The mean nearest-neighbour distance of SrHfAl2O6 (R32) was calculated with VASP at the RPBE level for several values of the pressure, until a value of 1.981 Å was reached within 0.001 Å. The available settings are restricted to 0, 1.5, 3 and 4.5 GPa.

A first run at 4.5 GPa gave 1.971 Å. The value obtained so far was too low. Since pressure usually brings the atoms closer together, the search moved to 3 GPa, which gave 1.976 Å. A linear estimate based on the last two results places the target near 1.5 GPa. The closest available setting is 1.5 GPa, at which 1.982 Å was obtained. The target of 1.981 Å is thus met within the tolerance, and the search was concluded after three runs.